We want to find the pressure at which ThAu2 (P6/mmm) has a maximum zone-centre phonon frequency without LO shift of 126.6 cm⁻¹, to within 0.5 cm⁻¹, using SevenNet-0 calculations in SevenNet 0.13.0. Calculations are available only at the following settings: 0, 1.5, 3, 4.5 and 6 GPa.

At 0 GPa, the first run gives 121.2 cm⁻¹.

The opening run was placed at the edge of the range of settings. Its result fell short of the target, which leaves only the settings on one side to explore. Moving to 3 GPa gives 126.4 cm⁻¹. This is within the tolerance, so the search ends here after two runs.